## Which share of Li replaced by Na gives LiH (rock salt) the lattice parameter a I want

Goal: a lattice parameter a of 4.6207 Å for LiH (rock salt), within 0.0400 Å, by adjusting the share of Li replaced by Na. Calculations: PBEsol, Quantum ESPRESSO. I have 0, 25, 50, 75 and 100 % to choose from when setting up runs, and nothing in between.

Starting at 25 %, I get 4.2520 Å. Too low so far. With only one point the direction is unclear, so the second run is at 75 %, giving 4.6446 Å. This lies within the tolerance, which ends the search after two runs.